Looking among crystals of three elements for one with the wanted effective electron mass

The task is to pick out, from 10 crystals of three elements, a crystal whose effective electron mass is 0.13 mₑ within 0.02 mₑ. Each candidate is calculated in turn with LDA, using SIESTA. These values were computed on structures that had already been relaxed with r2SCAN.

We already have the minimum direct gap of each candidate from earlier calculations. I have listed them here:

```
candidate         structure  minimum direct gap (eV)
ZrHf3O8               P-42m                      4.4
BaZrO3     cubic perovskite                      3.3
Zn2SeS                   Cm                      1.7
Ga5InP6                P3m1                      1.1
InHO2                Pmn2_1                      1.8
Zn2HgS3                P3m1                      0.4
ScInO3             P6_3/mmc                      2.3
Ba2Bi2O5             P2_1/c                      2.0
Mg2SnF6               P-62m                      4.1
YIn2N3                 C2/c                      1.0
```

For crystals of three elements, earlier results suggest that the minimum direct gap and the effective electron mass mostly rise together: a larger minimum direct gap tends to mean a larger effective electron mass. I chose the candidates with this in mind.

Starting with Zn2HgS3, the result was 0.09 mₑ.

Too low, so the search moved to a larger minimum direct gap. The next candidate, Ga5InP6 with 1.1 eV, gave 0.17 mₑ.

The linear estimate from the last two results is a minimum direct gap of about 0.8 eV. The remaining candidate nearest to that is YIn2N3, at 1.0 eV, and it gave 0.13 mₑ.

That matches the target of 0.13 mₑ within the tolerance, so this is the crystal I was looking for. It took three runs to find it.